We looked for the biaxial strain in the (100) plane that brings the strain normal to the plane of AlAgTe2 (I-42d) to 3.579 % (tolerance 0.400 %), calculating with HSE06 in VASP 6.6.1. We can carry out calculations at -3, -1.5, +1.5 and +3 %, and at no other settings.

We started at +1.5 %, which gives -1.815 %.

The value so far is too low. Since a crystal that is stretched in a plane usually gets thinner across it, the next run uses -3 %, which gives 3.621 %.

That meets the tolerance, and the search finishes after two runs.